# Search over share of I replaced by Br for a target lattice parameter c in RbAuI3 (C2/m)

The question here is at which share of I replaced by Br the lattice parameter c of RbAuI3 (C2/m) reaches 7.9743 Å, within 0.0200 Å. We answer it with calculations using PBEsol in the unnamed plane-wave code. Results can be looked up for the settings 0, 66.7, 83.3 and 100 %, but not for any intermediate setting.

Starting at 66.7 %, we obtain 8.1447 Å. The result is above the target. A single run does not tell us the direction, so a second one follows at 100 %, giving 7.9663 Å. This meets the target within the tolerance. In total the search took two runs.